Locating a specified density among crystals that contain silicon

This memo records a search among 9 crystals that contain silicon for a density of 3.6 g/cm³ within 0.3 g/cm³, calculating one candidate at a time with RPBE in VASP. Known mean atomic mass for all candidates:

```
candidate           mean atomic mass (u)
PtIrSi2 (P4/mmm)                   110.9
PtSi (Pnma)                        111.6
FeSi (P6_3/mmc)                     42.0
Ni2Pt2IrSi4 (P3m1)                  90.2
Ni2PdSi4Ge (Pm)                     51.1
CoNi2Pt2Si4 (P3m1)                  75.4
Nb4Si2CN (P-3m1)                    56.7
Si3Sn (R3m)                         50.7
ScVSi2O8 (I-4m2)                    23.3
```

Within crystals that contain silicon, earlier results link a higher mean atomic mass to a higher density in most cases. The selection relies on this.

Candidate 1: Ni2PdSi4Ge. Result: 5.5 g/cm³.

Since the value exceeds the target, FeSi is chosen next for its lower mean atomic mass of 42.0 u. Result: 4.3 g/cm³.

The result is above the target, so the next candidate has a lower mean atomic mass: ScVSi2O8, at 23.3 u. It gives 3.7 g/cm³.

The target of 3.6 g/cm³ is met by this crystal, and the search stops here.